## Shear modulus as a selection criterion for crystals of space group P2_1/m that contain silicon

A crystal is sought among 10 crystals of space group P2_1/m that contain silicon whose shear modulus lies within 1 GPa of 35 GPa. The candidates are calculated in turn with SevenNet-0, run in SevenNet. The volume per atom of each candidate is known from earlier calculations and is listed below.

| candidate | volume per atom (Å³) |
|---|---|
| NiRuSiGe | 13.8 |
| Pd4Si3Ge | 15.3 |
| TiNbSi4 | 14.8 |
| PtIrSi2 | 15.0 |
| NiPdSiGe | 14.5 |
| CoPt3Si4 | 14.5 |
| Pd2SiGe | 15.8 |
| Ti2CoPtSi2 | 14.0 |
| PdPtSiGe | 16.0 |
| NiPdSi2 | 13.7 |

For crystals of space group P2_1/m that contain silicon, earlier results suggest that a larger volume per atom usually comes with a lower shear modulus, so the choice follows that trend. We start with PtIrSi2, which gives 30 GPa. The value is too low. Moving to a smaller volume per atom, we calculate NiPdSiGe, whose volume per atom is 14.5 Å³, and obtain 26 GPa. The result for NiPdSiGe departs from the expected trend and takes the value away from the target, so the volume per atom cannot be all that matters. The search continues. Since the value falls short of the target, we turn to a crystal with a smaller volume per atom, NiPdSi2 (13.7 Å³). Its result is 36 GPa. Its result lies within the tolerance, so this is the crystal that was looked for.